### Search among crystals that contain sodium for a target entropy at 298 K

From a set of 9 crystals that contain sodium, a crystal with an entropy at 298 K of 41.1 J/(K·mol of atoms), allowing a deviation of 0.9 J/(K·mol of atoms), is to be found. Each candidate is calculated individually in Quantum ESPRESSO at the PBEsol level. For each candidate, the mean nearest-neighbour distance obtained in earlier calculations is shown below.

| candidate | structure | mean nearest-neighbour distance (Å) |
|---|---|---|
| Na2S | antifluorite | 2.8174 |
| NaSbN2 | R-3m | 2.2530 |
| KNaSe | half-Heusler | 3.1359 |
| Na2Te | antifluorite | 3.1413 |
| Na2O | antifluorite | 2.3880 |
| Na2Se | antifluorite | 2.9361 |
| NaAg3Cl4 | Pm-3m | 2.7362 |
| NaInS2 | R-3m | 2.6931 |
| NaScO2 | R-3m | 2.1987 |

Earlier results for crystals that contain sodium show that those with a larger mean nearest-neighbour distance mostly have a higher entropy at 298 K. This is used to guide the choice of candidates. As the first candidate, NaInS2 is calculated, and its entropy at 298 K comes out as 32.2 J/(K·mol of atoms). The last result falls short of the target. A candidate with a larger mean nearest-neighbour distance is therefore calculated: Na2Se (2.9361 Å), which yields 37.2 J/(K·mol of atoms). From the last two results, a linear estimate points to a mean nearest-neighbour distance of roughly 3.1256 Å. Among those left, KNaSe is closest with 3.1359 Å. It returns 41.9 J/(K·mol of atoms). The target is thereby met within the tolerance, and this crystal is taken as the one looked for.